We ask at which shear strain between [001] and [100] the mean nearest-neighbour distance of SiO2 (rutile) reaches 1.757 Å, within 0.001 Å, and answer this with PBE calculations in VASP. Runs are available at 0, +1.2, +2.4 and +3.6 % and at no other settings.

The first run, at 0 %, gives 1.775 Å.

Because the first run was already at a limit of the range and came out too high, the remaining choices all fall on one side. +1.2 % was next in line and produced 1.769 Å.

Following a straight line through the two most recent runs, we expect the target around +3.6 %. At +3.6 %, the nearest available setting, we obtain 1.757 Å.

That result lies within the tolerance, and no further runs were needed. The search took three runs in total.